At which biaxial strain in the (001) plane does the density of GaN (zinc blende) equal 5.85 g/cm³, within 0.01 g/cm³? Calculations with PBE in CP2K settle it. Only 0, +0.8, +1.6 and +2.4 % can be used. Other settings are not available for runs.

A first calculation at +0.8 % gives 5.81 g/cm³.

So far the result is too low. Since stretching a crystal usually lowers its density, the search moves to 0 %. That run gives 5.85 g/cm³. This is within the tolerance. The search ends.